## The band gap of crystals of space group P2_1/c and the choice of a suitable crystal

From 10 crystals of space group P2_1/c, a crystal is to be identified whose band gap is 2.3 eV, within 0.2 eV. The band gap is obtained one candidate at a time from PBEsol calculations in the unnamed plane-wave code.

The table below lists the mean nearest-neighbour distance of each candidate, as obtained in earlier calculations.

| candidate | mean nearest-neighbour distance (Å) |
|---|---|
| SiGeO4 | 1.8146 |
| AuO | 2.0076 |
| GeO2 | 1.7456 |
| ZrSnO4 | 2.0693 |
| SnO2 | 1.9873 |
| WO2 | 2.0220 |
| SiO2 | 1.6150 |
| NiPtGe2 | 2.3864 |
| LiAgF4 | 1.9127 |
| CO2 | 1.3672 |

Among crystals of space group P2_1/c, the band gap has in earlier results mostly fallen as the mean nearest-neighbour distance rises, and the search is guided accordingly.

The first candidate is LiAgF4, whose band gap comes out as 1.6 eV.

The result lies below the target. The next choice is therefore SiGeO4, whose mean nearest-neighbour distance of 1.8146 Å is smaller. Its result is 2.2 eV.

As this agrees with the target value of 2.3 eV within the tolerance, this crystal is the one sought.